### Which of the crystals that contain selenium has the wanted maximum zone-centre phonon frequency without LO shift

To find a crystal with a maximum zone-centre phonon frequency without LO shift of 408 cm⁻¹, within 8 cm⁻¹, among 13 crystals that contain selenium, we calculate the maximum zone-centre phonon frequency without LO shift of the candidates one by one, with Stillinger-Weber in LAMMPS. For each candidate the bulk modulus is known from earlier calculations, and the values are as follows.

```
candidate             bulk modulus (GPa)
Hg6Te4SeS (C222)                    47.1
Zn5Cd2SeS6 (R3m)                    81.7
ZnCd3SeS3 (R3m)                     64.8
Hg4TeSe2S (P3m1)                    50.9
Cd6TeSe3S2 (P31m)                   53.9
Hg3SeS2 (I-4m2)                     62.2
CdHg3SeS3 (Amm2)                    63.2
Zn3Hg3TeSe2S3 (P31m)                69.1
Cd6TeSe5 (Cm)                       51.2
Zn5Te2SeS2 (I-4m2)                  86.0
Hg4TeSe3 (Pmm2)                     48.7
Cd5Hg3SeS7 (P3m1)                   62.4
Zn6Cd2SeS7 (Cm)                     77.4
```

For crystals that contain selenium, earlier results suggest that where the bulk modulus is higher, the maximum zone-centre phonon frequency without LO shift is mostly higher as well. That points us toward the next candidate. First we calculate Zn5Te2SeS2 and obtain 425 cm⁻¹. We are above the target, so we move to a lower bulk modulus and take Zn6Cd2SeS7 (77.4 GPa). The result is 455 cm⁻¹. The result for Zn6Cd2SeS7 went against the rule of thumb, away from the target. This shows the bulk modulus is not the whole story, and the search continues. We are above the target, so we move to a lower bulk modulus and take Zn3Hg3TeSe2S3 (69.1 GPa). The result is 406 cm⁻¹. With this crystal the target of 408 cm⁻¹ is met, and the search ends after three runs.